At which strain along [001] under uniaxial stress does the transverse strain of RbNaS (P4/nmm) reach 0.20 % within 0.03 %? Determined by calculations with PBEsol in VASP. Runs are possible only at -1, -0.5, +0.5 and +1 %.

Run 1 at +0.5 %: -0.17 %. The result is too low, and a crystal that is stretched in one direction usually shrinks across it. The search therefore continues with -0.5 %, giving 0.18 %. The search is complete after two runs, as this result lies within tolerance.